# LaSb (rock salt): finding the biaxial strain in the (001) plane that gives a chosen product of resistivity and mean free path

I looked for the biaxial strain in the (001) plane at which the product of resistivity and mean free path of LaSb (rock salt) hits 97.27 ×10⁻¹⁶ Ω m² (tolerance 0.90 ×10⁻¹⁶ Ω m²), using PBE+D3 in VASP. Relaxation was done separately, with PBEsol. Runs are only available at -3, -2, -1 and 0 %.

First run at 0 %, result 99.21 ×10⁻¹⁶ Ω m². The value from the first run, at the edge of the available settings, is too high. That leaves one direction only, and -2 % gives 86.51 ×10⁻¹⁶ Ω m². -2 % and 0 % bracket the target, so -1 % is next. It gives 94.59 ×10⁻¹⁶ Ω m². No setting reaches 97.27 ×10⁻¹⁶ Ω m² within the tolerance. -1 % and 0 % are neighbours and bracket it, but both miss. The closest is 0 % with 99.21 ×10⁻¹⁶ Ω m², and a straight line between the two results crosses 97.27 ×10⁻¹⁶ Ω m² at about -0.4 %.